## Matching a wanted minimum direct gap within crystals that contain potassium

Among 8 crystals that contain potassium, I looked for one with a minimum direct gap of 3.29 eV, within 0.10 eV. I calculated the minimum direct gap with AM05 in SIESTA 5.4.2, one candidate at a time. Each candidate's volume per atom is known from earlier calculations and is given in the following table.

| candidate | structure | volume per atom (Å³) |
|---|---|---|
| KLaHf2O6 | Amm2 | 13.773 |
| Rb3K3Au2O2 | P-4m2 | 31.266 |
| KLaTi2O6 | Amm2 | 11.904 |
| Rb3K3Ag2O2 | P-4m2 | 32.438 |
| KCuCl2 | P4/mmm | 23.536 |
| KZnAs | P6_3mc | 29.229 |
| KGeI2Br | P4/mmm | 37.910 |
| KNaSeO4 | P-3m1 | 15.859 |

Among crystals that contain potassium, the earlier calculations mostly pair a larger volume per atom with a smaller minimum direct gap. I applied this rule only to crystals that contain potassium when choosing the next candidate.

The first candidate was Rb3K3Ag2O2. Its minimum direct gap came out as 0.17 eV. To bring the value up, I turned to a crystal with a smaller volume per atom. That was KLaHf2O6, at 13.773 Å³, which gave 3.63 eV. A straight line through the last two results puts the target at a volume per atom of about 15.607 Å³. Of the candidates left, KNaSeO4 comes nearest with 15.859 Å³, and it gave 3.11 eV. The search ended with no crystal found. From the rule I followed and the values collected so far, I expected the volume per atom of the wanted crystal to fall between 13.773 Å³ and 15.859 Å³. No candidate left untried has a volume per atom in that interval. Of the crystals I did compute, KNaSeO4 came closest, with 3.11 eV.